Screening of crystals of space group P-3m1 by density

To identify which of 11 crystals of space group P-3m1 had a density of 6.157 g/cm³ within 0.200 g/cm³, the candidates were calculated individually with rev-vdW-DF2 in Quantum ESPRESSO 7.5.

The table below gives the known mean atomic mass of each candidate.

```
candidate  mean atomic mass (u)
As4SeS                       68
ScBN2                        21
GaCCl                        39
Al2TeSe                      65
Tl2PbC2                     128
AgAuB2C2                     58
CdH2O2                       29
Mo3Te2Se4                    95
ZrSeS                        67
Al2SeS                       41
SrAl2Si2                     40
```

In earlier results for crystals of space group P-3m1, crystals whose mean atomic mass was higher mostly also had a higher density. Candidates were chosen with this in mind.

The first candidate was ZrSeS, whose density came out as 4.689 g/cm³.

As the value fell short of the target, the next candidate was Mo3Te2Se4, whose mean atomic mass was higher at 95 u. The result was 7.192 g/cm³.

Being too high, the result led to the choice of As4SeS, a crystal with a lower mean atomic mass of 68 u, which yielded 5.251 g/cm³.

The search, which comprised three runs in total, did not produce the wanted crystal. Its guiding rule and the results obtained up to that point required a mean atomic mass from 68 u to 95 u, and no remaining candidate met this condition. The nearest result, 5.251 g/cm³, belonged to As4SeS.